**Search for a target mean nearest-neighbour distance among crystals of space group I-42d**

Which of 11 crystals of space group I-42d has a mean nearest-neighbour distance of 2.03 Å, within 0.02 Å? To answer this, the mean nearest-neighbour distance is computed with PET-MAD-S 1.6+D3(BJ), using UPET, for one candidate at a time.

The following table gives the known mean atomic mass of every candidate.

```
candidate  mean atomic mass (u)
La2PbS4                   87.61
Si2GeC                    35.20
GaCuSe2                   72.80
MgSiAs2                   50.56
In2AsP                    83.88
InCuSe2                   84.08
AlCuS2                    38.66
InAlSb2                   96.33
ZnSiAs2                   60.83
MgCdTe2                   97.98
InAgSe2                   95.16
```

For crystals of space group I-42d, earlier results show a general trend: where the mean atomic mass is higher, the mean nearest-neighbour distance is mostly larger. This trend guides the choice.

1. The first calculation is made for InAgSe2 and yields 2.61 Å.
2. This is too high, so the next candidate should have a lower mean atomic mass: AlCuS2, with 38.66 u. It gives 2.26 Å.
3. Since the result is above the target, a crystal with a lower mean atomic mass is chosen next. This is Si2GeC, whose mean atomic mass is 35.20 u, and its result is 2.04 Å.

This crystal meets the target of 2.03 Å within the tolerance, and the search ends after three runs.